Setting the density of ScTaO4 (P-4m2) by pressure

At what pressure does the density of ScTaO4 (P-4m2) reach 7.807 g/cm³, within 0.020 g/cm³? We answer this with PBEsol calculations in VASP 6.6.1. We can carry out calculations at 0, 2.5, 5, 7.5 and 10 GPa, and at no other settings.

The first run, at 0 GPa, gives 7.698 g/cm³. Because pressure raises the density, a result that is too low calls for a move towards 5 GPa. That run gives 7.888 g/cm³. Drawing a straight line through the last two results suggests about 2.9 GPa. The nearest setting we can use is 2.5 GPa, giving 7.795 g/cm³. Close enough to 7.807 g/cm³, so the search is complete.

All runs are collected in the following table, in the order in which they were performed.

\begin{tabular}{lr}
\hline
pressure (GPa) & density (g/cm³) \\
\hline
0 & 7.698 \\
5 & 7.888 \\
2.5 & 7.795 \\
\hline
\end{tabular}